Calculations with PET-OMAD-S in UPET are used to find out at which pressure the density of Hf2WSiC4 (P3m1) equals 9.761 g/cm³, to within 0.020 g/cm³. Calculations are possible at 0, 2, 4 and 6 GPa. Settings in between these values are not covered.

The starting point is 0 GPa, and the result there is 9.460 g/cm³. So far the value is too low. It is known that pressure raises the density, and this points to 4 GPa as the next setting. The run there returns 9.663 g/cm³. A straight line through the last two runs reaches the target at about 5.9 GPa. The nearest available setting is 6 GPa, which gives 9.761 g/cm³. This value matches 9.761 g/cm³ within the tolerance, which ends the search.